Goal: a density of 4.07 g/cm³ for Si10GeSn5 (P2), within 0.01 g/cm³, by varying the biaxial strain in the (100) plane. All runs use GFN1-xTB in tblite. Runs are possible only at -1, 0, +1 and +2 %.

A first run at 0 % yields 4.03 g/cm³.

The value is too low, and stretching a crystal usually lowers its density. The next setting is therefore -1 %, with a result of 4.07 g/cm³. That is close enough to 4.07 g/cm³, and no further runs are made.